**Setting pressure to obtain a target lattice thermal conductivity at 300 K for Li2Te (antifluorite)**

For Li2Te (antifluorite), the pressure was sought at which the lattice thermal conductivity at 300 K equalled 11.9 W/(m K) to within 0.1 W/(m K). The runs used PET-OMat-S in UPET 0.3.1. Only the settings 0, 1.5, 3 and 4.5 GPa were available for the runs.

The search began at 3 GPa, which gave 11.5 W/(m K). The result was too low. With only one point, the direction was unknown, so 1.5 GPa was tried next, and it gave 9.5 W/(m K).

As the result had moved away from the target, the direction was reversed and 4.5 GPa was tried. It gave 12.2 W/(m K). The target of 11.9 W/(m K) fell between the results of 3 GPa and 4.5 GPa, two neighbouring settings, and neither result was within the tolerance. The search therefore ended without a match. Of the two, 4.5 GPa came closest, with 12.2 W/(m K). Interpolating linearly between the two results gave an estimate of about 3.9 GPa for the target.